Calculations with GFN1-xTB in tblite 0.8.0, one candidate at a time, look for an elastic constant C33 of 144 GPa within 8 GPa among 12 crystals of space group P3m1. The volume per atom of the candidates, from earlier calculations:

```
candidate,volume per atom (Å³)
HfSi3C4,12.5
TaSi5C6,11.7
Ga6As5N,22.1
Al5InP6,22.3
SiSn2,29.8
Ga2InP3,23.5
Si5Ge3PbC3,17.7
GaAlP2,21.9
Ga3InAs4,24.4
Si4GeSnC2,17.3
Si2Sn,25.2
In4AsP3,27.0
```

Previous results for crystals of space group P3m1 mostly pair a larger volume per atom with a lower elastic constant C33, and candidates are chosen accordingly.

Starting with SiSn2: elastic constant C33 93 GPa.

Since the result falls short, the next pick has a smaller volume per atom: In4AsP3 at 27.0 Å³, yielding 118 GPa.

Linear estimate for volume per atom: about 24.1 Å³. Next Ga3InAs4, the nearest remaining at 24.4 Å³: 125 GPa.

By a straight line through the last two results, the target lies near a volume per atom of 17.3 Å³. Si4GeSnC2, at 17.3 Å³, comes nearest and gives 190 GPa.

Linear estimate: volume per atom of about 22.3 Å³. Closest remaining candidate Al5InP6 (22.3 Å³) gives 132 GPa.

The last two results, joined linearly, point to a volume per atom of about 21.3 Å³. Of those left, GaAlP2 is closest (21.9 Å³). Result 145 GPa.

GaAlP2 meets the target with 145 GPa, after six runs.